Starting from 12 crystals of four elements, candidates were calculated one by one with PET-MAD-S 1.6 in UPET 0.3.1 to find one with an elastic constant C11 of 58.8 GPa, within 10.0 GPa. The mean nearest-neighbour distance of each candidate was known from earlier calculations and is listed below.

```
candidate    structure  mean nearest-neighbour distance (Å)
BaZn2AsP          P4mm                               2.6154
Nb4AlSiN2        P-6m2                               2.3407
Be2Cd2HgSe5       P3m1                               2.4274
Cd5HgTe3S3        P3m1                               2.6421
NbMoSiC            R3m                               2.2716
KTiPBr2          P-6m2                               2.6448
V6AlSiC4         P-6m2                               2.1171
Ga3In2AuSb6       P3m1                               2.6842
Al2In3Sb4P         R3m                               2.6707
HfTiCN          P4/mmm                               2.2159
Rb2AgPdF6       I4/mmm                               2.2804
Nb4Al2CN         P-3m1                               2.3472
```

In earlier results for crystals of four elements, those with a larger mean nearest-neighbour distance mostly had a lower elastic constant C11, and this trend guided the search.

V6AlSiC4 was taken as the first candidate. Its elastic constant C11 was 379.6 GPa.

The value exceeded the target, so the search moved to a larger mean nearest-neighbour distance, taking BaZn2AsP (2.6154 Å). It gave 82.7 GPa.

A linear estimate from the last two results placed the target near a mean nearest-neighbour distance of 2.6555 Å. The closest remaining candidate was KTiPBr2, at 2.6448 Å, which gave 60.2 GPa.

This crystal met the target of 58.8 GPa and was therefore the one sought.